**How to screen crystals that contain manganese for a target volume per atom**

Here we look for a crystal with a volume per atom of 11.04 Å³, within 0.20 Å³, among 9 crystals that contain manganese. One candidate at a time is calculated with PBE+U using VASP 6.6.1.

We already know the mean atomic mass of all candidates. It is listed below.

| candidate | mean atomic mass (u) |
|---|---|
| SrGdMn2O6 (Cmmm) | 45.1 |
| LiMn11O17 (R3m) | 30.5 |
| Sm2MnSbO7 (Imma) | 53.6 |
| Sr5Mn2SbO10 (I4/mmm) | 46.1 |
| BaLuMn4O7 (Cc) | 49.5 |
| Li6MnO5 (I4mm) | 14.7 |
| MnFeNi4O8 (F-43m) | 33.8 |
| SrMn3NiO8 (R-3m) | 33.8 |
| Ba3LaMn2O8 (Amm2) | 56.3 |

What do earlier results for crystals that contain manganese tell us? Mostly, a higher mean atomic mass goes together with a larger volume per atom, and we will let this guide the choice. To start, we calculate Sr5Mn2SbO10 and obtain 14.51 Å³. The value lies above the target. A crystal with a lower mean atomic mass is therefore next: LiMn11O17, whose mean atomic mass is 30.5 u. It gives 13.51 Å³. That is too high, so next is a crystal with a lower mean atomic mass: Li6MnO5, at 14.7 u. It gives 8.72 Å³. So far the search has not found a match. From the results and the rule that guided the search, the crystal we want should have a mean atomic mass between 14.7 u and 30.5 u, yet none of the remaining candidates falls in that range. The closest result came from Li6MnO5, with 8.72 Å³.